## Picking from crystals that contain germanium a crystal with the right shear modulus

Here is the search for a shear modulus of 93 GPa, within 3 GPa, among 10 crystals that contain germanium. The shear modulus was calculated for one candidate at a time, with SevenNet-0 in SevenNet. For each candidate, the volume per atom is known from earlier work, and I've listed it below.

| candidate | volume per atom (Å³) |
|---|---|
| PtIrGe2 (Pmn2_1) | 16.33 |
| Si3Ge2SnN8 (C2) | 11.28 |
| Ti3Co2NiSi2Ge (Pm) | 13.26 |
| Ba2ReGeO6 (P-3m1) | 14.94 |
| Mg2SiGeO6 (R3) | 9.59 |
| SiGeSn2O8 (C2/m) | 10.68 |
| Be2Ge (antifluorite) | 13.44 |
| MgGe2O5 (Cmcm) | 11.03 |
| Ni3PtGe4 (Pmc2_1) | 14.38 |
| Si4GeSnC4 (R3m) | 13.39 |

Within crystals that contain germanium, earlier results point to a lower shear modulus for those with a larger volume per atom in most cases, so I used that as a guide. The first candidate was SiGeSn2O8, with a shear modulus of 108 GPa. Being above the target, this pointed towards a larger volume per atom, so I took Si3Ge2SnN8 next, with a volume per atom of 11.28 Å³, and got 92 GPa. This crystal fits the target, so no further candidates needed checking.